For AlIn3N4 (Pm), we look for the strain along [100] under uniaxial stress that gives a volume per atom of 14.057 Å³ within 0.010 Å³. The volume per atom is calculated with r2SCAN, using VASP. Only the following settings can be used in a run: -2, -1, 0, +1 and +2 %.

At 0 %, the first run gives 14.182 Å³. The next run uses −2 % and gives 14.051 Å³. This choice follows from two facts: the value so far is too high, and stretching a crystal usually gives it more volume. No further runs are needed, because this value is within the tolerance. In total, the search took two runs. Interpolated between the runs, the setting that gives exactly 14.057 Å³ is about −1.91 %.